Goal: the biaxial strain in the (100) plane that brings the minimum direct gap of PtSnS4 (P2/m) to 1.66 eV, within 0.02 eV. Each run is a calculation with mBJ in VASP. Before these calculations, all structures were relaxed with PBE+D3(BJ). The calculations can be set up at -1, -0.5, 0, +0.5 and +1 %, and at no other settings.

At 0 % the result is 1.58 eV. This is below the target. To see how the value responds, I run at −0.5 % as well and get 1.66 eV. With this result inside the tolerance, the search is complete after two runs.